We sought the share of Se replaced by S at which the lattice parameter a of NbAu3Se4 (P-43m) reaches 6.0093 Å, within 0.0090 Å, using PET-OMAD-S calculations in UPET 0.3.1. Runs are available at 0, 25, 50 and 75 % and at no other settings.

Starting at 50 %, we obtain 5.9489 Å. The value falls short of the target. To establish the direction of change, we ran a second calculation at 0 %, which yields 6.0337 Å. A linear estimate based on the last two points places the target near 14 %. We therefore ran at 25 %, the closest setting available, and obtained 5.9888 Å. Neither 0 % nor 25 %, which are neighbours among the available settings, gives a result within the tolerance, although the target of 6.0093 Å lies between the two. The closer is 25 %, at 5.9888 Å. A straight-line estimate between the two results places the target at approximately 14 %.